## Searching among crystals of two elements for a given density

Among 9 crystals of two elements, we seek one whose density is 7.3 g/cm³, to within 0.5 g/cm³. Each candidate is calculated in turn with WC, using SIESTA. The known values of the mean atomic mass for the candidates are given in the following table.

```
candidate          mean atomic mass (u)
AgW3 (Cu3Au type)                   165
WO3 (ReO3 type)                      58
GaSi2 (CdI2 type)                    42
LiAu3 (I4/mmm)                      149
MgCu2 (P6/mmm)                       50
YHg (CsCl type)                     145
NiSe (NiAs type)                     69
W6Mo (C2/m)                         171
InCu3 (P-3m1)                        76
```

Among crystals of two elements, a higher mean atomic mass has mostly gone together with a higher density in earlier results. We use this tendency to choose among the candidates. For YHg, the first candidate, the density is found to be 10.0 g/cm³. The value lies above the target, which points to a crystal with a lower mean atomic mass. For InCu3, with 76 u, the result is 8.9 g/cm³. This is too high, so a crystal with a lower mean atomic mass is taken next: WO3, with a mean atomic mass of 58 u. It gives 6.9 g/cm³. The result matches the target of 7.3 g/cm³ within the tolerance, so this is the crystal we were looking for.